Target: volume per atom of Ba2HfTiO6 (P4/mmm) equal to 13.497 Å³ ± 0.020 Å³, varying the biaxial strain in the (110) plane. Method: PBEsol, run in VASP 6.6.1. Runs can be performed at -2.4, -1.6, -0.8 and 0 %, and at no other setting.

Starting at -1.6 %, the result is 13.189 Å³.

It is known that stretching a crystal usually gives it more volume. With the present value too low, the next run uses 0 % and gives 13.485 Å³.

With this result the target of 13.497 Å³ is reached within the tolerance, and the search stops.